Screening of crystals that contain rubidium for a prescribed mean nearest-neighbour distance

The search covers 9 crystals that contain rubidium, with a target mean nearest-neighbour distance of 2.436 Å and a tolerance of 0.030 Å. Calculations are made with PBEsol in the unnamed code, one candidate at a time. Each candidate is listed below together with its known mean atomic mass.

```
candidate  structure  mean atomic mass (u)
RbKAl2H8        Cmmm                 15.55
Rb3K3Bi2       P-6m2                 98.96
Rb4VGaF12      P-3m1                 38.36
CsRbCuBr4      I-4m2                 85.93
RbK2Nb3O9       P3m1                 39.09
RbS2          I4/mmm                 49.86
Rb2PdC2        P-3m1                 60.28
RbKNb2O6      P4/mmm                 40.64
Rb6MnO4       P6_3mc                 57.43
```

The choice is guided by a trend seen in earlier results for crystals that contain rubidium: the mean atomic mass and the mean nearest-neighbour distance mostly rise together.

First, RbKNb2O6 is calculated. Its mean nearest-neighbour distance is 2.168 Å.

This is too low, so a crystal with a higher mean atomic mass is taken next: RbS2, with 49.86 u. It gives 2.392 Å.

From a straight line through the two latest results, a mean atomic mass of about 51.67 u is expected. Of the remaining crystals, Rb6MnO4 (57.43 u) is nearest, giving 2.415 Å.

This matches 2.436 Å within the tolerance, so the search is concluded with this crystal.